Using MVS in VASP 6.6.1, the minimum direct gap was calculated for one candidate at a time, to find which of 11 crystals of two elements reaches 2.84 eV, within 0.20 eV. Be aware that the structures were not relaxed with the same method. The relaxation was done earlier with HSE06. Below are the candidates with their mean atomic mass, a property known in advance.

\begin{tabular}{lrr}
\hline
candidate & structure & mean atomic mass (u) \\
\hline
ZrO2 & P2\_1/c & 41.1 \\
SiSn & P6\_3mc & 73.4 \\
GeSe2 & I-42d & 76.9 \\
CdP2 & Pna2\_1 & 58.1 \\
SiC & P6\_3mc & 20.0 \\
SiO2 & rutile & 20.0 \\
SiO2 & P3\_221 & 20.0 \\
Ta2O5 & Cmmm & 63.1 \\
BP & wurtzite & 20.9 \\
SiC & P3m1 & 20.0 \\
SiGe & P6\_3mc & 50.4 \\
\hline
\end{tabular}

The choice is guided by earlier results for crystals of two elements. In these, crystals with a higher mean atomic mass mostly have a smaller minimum direct gap.

Starting with SiC (P6_3mc), the calculated minimum direct gap is 3.67 eV. Too high, so we looked for a higher mean atomic mass. The choice is BP, whose mean atomic mass is 20.9 u, and the result is 2.85 eV. This crystal is the one we were looking for, so the search stops here.